Question: which of these 14 crystals that contain germanium reaches a minimum direct gap of 2.25 eV, within 0.04 eV? I answer it by calculating candidates one by one with G0W0@PBEsol in VASP 6.6.1. The structures used here had already been relaxed with rev-vdW-DF2. Below is the mean atomic mass of every candidate, known before the search.

| candidate | structure | mean atomic mass (u) |
|---|---|---|
| Ge2Sb2Te5 | P-3m1 | 114.1 |
| GeSnSeS | Pm | 75.6 |
| ScGe2SbSe5 | P3m1 | 78.5 |
| Ge4TeSe2S | Pm | 76.0 |
| Ge4TeSeS2 | Pm | 70.2 |
| GeSnS2 | P2_1/m | 63.9 |
| In2Ge2O5 | P-3m1 | 50.5 |
| GeSnSe2 | P2_1/m | 87.3 |
| Ge2As2Te5 | P-3m1 | 103.7 |
| Sc2Ge2S5 | P-3m1 | 43.9 |
| Ge3SnSe4 | Pm | 81.6 |
| ZrGeO4 | P-4m2 | 38.0 |
| GeSnSe2 | Pmc2_1 | 87.3 |
| Sc2Ge2Se5 | P-3m1 | 70.0 |

In earlier results for crystals that contain germanium, the minimum direct gap is mostly smaller when the mean atomic mass is higher. This tells me which candidate to try. My first choice is Sc2Ge2Se5, which gives 1.07 eV. The result is below the target. Next I try ZrGeO4, whose mean atomic mass is lower (38.0 u), and obtain 2.25 eV. This crystal is the answer, and I need no further candidates.